The question here is which pressure brings the Poisson's ratio of BP (wurtzite) to 0.1632, with a tolerance of 0.0010. The runs were done with PBEsol in Quantum ESPRESSO. The set of possible settings is limited to 0, 2, 4 and 8 GPa.

We start at 0 GPa and obtain 0.1353. Starting from an extreme setting gave a value that is too low. That leaves settings on one side only, and the next run, with 4 GPa, gives 0.1505. A straight line through the last two runs reaches the target at about 7.3 GPa. The nearest available setting is 8 GPa, which gives 0.1639. This result is close enough to 0.1632, so we stop here.